Which of the 13 crystals that contain gallium reaches a band gap of 1.43 eV, within 0.10 eV? To answer this, HSE06 calculations in the unnamed plane-wave code are run for one candidate at a time. Before these calculations, all structures were relaxed with PBE. The table below lists the mean atomic mass, already known, for each candidate.

| candidate | mean atomic mass (u) |
|---|---|
| Al2GaInSb4 (P-4m2) | 90.69 |
| Sc3GaN4 (P-43m) | 32.58 |
| GaInAsP (P-4m2) | 72.61 |
| GaInO3 (R3c) | 46.51 |
| GaAlAs2 (P-4m2) | 61.64 |
| GaCuSe2 (I-42d) | 72.80 |
| Sc2Al3GaN6 (C2/m) | 27.05 |
| GaInSbP (R3m) | 84.32 |
| Ga2InAs2N (P3m1) | 69.69 |
| Al2Ga3AsP4 (R3m) | 46.20 |
| AlGaIn2SeS5 (P1) | 56.56 |
| Li4GaBSb2 (R-3m) | 43.98 |
| GaIn4Sb3As2 (I-4m2) | 104.41 |

Guiding the choice is a trend seen in earlier results for crystals that contain gallium, where a higher mean atomic mass mostly goes with a smaller band gap.

A first calculation, for Al2Ga3AsP4, yields a band gap of 1.98 eV. With the result too high, AlGaIn2SeS5 is chosen for its higher mean atomic mass of 56.56 u. It yields 1.38 eV. Here the search stops, since this crystal meets the target within the tolerance.